The aim is the biaxial strain in the (001) plane that brings the in-plane stress of GeC7 (P-43m) to -4.0 GPa, within 0.8 GPa. Calculations with PBEsol in the unnamed code answer this. Computations were restricted to -1, -0.5, +0.5 and +1 %.

A first run at +0.5 % gives 3.8 GPa.

The current value is too high, and more stretching needs more tensile stress. Accordingly, -0.5 % is tried next and yields -4.0 GPa.

The result matches the target of -4.0 GPa within tolerance, and no further runs are needed.